# Target band gap for Sr2ZrPbO6 (P4/mmm): scan of pressure

The band gap of Sr2ZrPbO6 (P4/mmm) is to reach 0.89 eV within 0.01 eV. The pressure needed is found by calculations with revPBE in SIESTA. Structures were relaxed beforehand with PBEsol. Only the settings 0, 1.5, 3 and 4.5 GPa are available for runs.

Starting at 0 GPa, the result is 0.82 eV. Since the first run, at an extreme setting, fell short, the remaining candidates all lie on one side. 3 GPa gives 0.95 eV. A straight line through the last two results points to about 1.6 GPa. The nearest setting, 1.5 GPa, gives 0.89 eV. That matches 0.89 eV within tolerance, and the search stops here, after three runs.

All runs, in the order made:

| pressure (GPa) | band gap (eV) |
|---|---|
| 0 | 0.82 |
| 3 | 0.95 |
| 1.5 | 0.89 |